This section identifies which of 12 crystals that contain carbon has a transverse speed of sound of 5.29 km/s, within 0.10 km/s. The transverse speed of sound is calculated for one candidate at a time with PET-MAD-S 1.6 in UPET.

The candidates and their previously known mean atomic mass are as follows.

| candidate | structure | mean atomic mass (u) |
|---|---|---|
| GeSn2C | R3m | 80.5 |
| Hf2TaC3 | Immm | 95.7 |
| Zr4VC5 | R-3m | 47.6 |
| Si2GeC | P-4m2 | 35.2 |
| TaNbC2 | Fd-3m | 74.5 |
| HfC | NiAs type | 95.3 |
| GePb2C | R3m | 124.8 |
| ZrV3C4 | R-3m | 36.5 |
| Cu2SeC2SN2 | Pm | 36.3 |
| Si4GeC5 | Cm | 24.5 |
| ZrMoCN | R3m | 53.3 |
| Ta3Al2C5 | C2/m | 65.7 |

The choice of candidates rests on a trend seen in earlier results for crystals that contain carbon, where a higher mean atomic mass mostly comes with a lower transverse speed of sound.

The first candidate is GeSn2C, with a transverse speed of sound of 2.42 km/s.

This is too low, so a crystal with a lower mean atomic mass is taken next: Si4GeC5, whose mean atomic mass is 24.5 u. It gives 6.69 km/s.

A straight line through the last two results places the target at a mean atomic mass of about 42.9 u. Of the remaining candidates, Zr4VC5 comes closest (47.6 u) and gives 4.97 km/s.

Joining the two latest results by a straight line gives a mean atomic mass of roughly 43.3 u for the target. Among those left, ZrV3C4 (36.5 u) is nearest, and its result is 5.27 km/s.

The result matches the target of 5.29 km/s within the tolerance, so this is the crystal that was looked for.